## Candidates among crystals that contain silicon with a prescribed minimum direct gap

Among 10 crystals that contain silicon, one with a minimum direct gap of 1.52 eV, within 0.20 eV, was searched for by calculating candidates one by one with HSE06 in the unnamed code. Each structure had been relaxed with LDA before the present calculations. For every candidate, the mean atomic mass is available beforehand, as listed below.

| candidate | mean atomic mass (u) |
|---|---|
| SiGeO4 (P-6m2) | 27 |
| In2CdSiO6 (I4/m) | 47 |
| Si2Ge3Sn (P3m1) | 65 |
| YNbSiGeO8 (I-4m2) | 34 |
| HfSiC2 (P6_3mc) | 58 |
| Si3Ge (P2/m) | 39 |
| MgSiO3 (R-3) | 20 |
| TiSiO4 (P-6m2) | 23 |
| TiSiC2 (P6_3mc) | 25 |
| ZrSiC2 (P6_3mc) | 36 |

Among crystals that contain silicon, a higher mean atomic mass has mostly gone with a smaller minimum direct gap in earlier results. The search was guided by this relation. We began with In2CdSiO6, whose minimum direct gap comes out as 1.75 eV. Being too high, the value calls for a higher mean atomic mass. For HfSiC2, with 58 u, the result is 1.71 eV. Since its value matches the target of 1.52 eV within the tolerance, this crystal is the one that was looked for.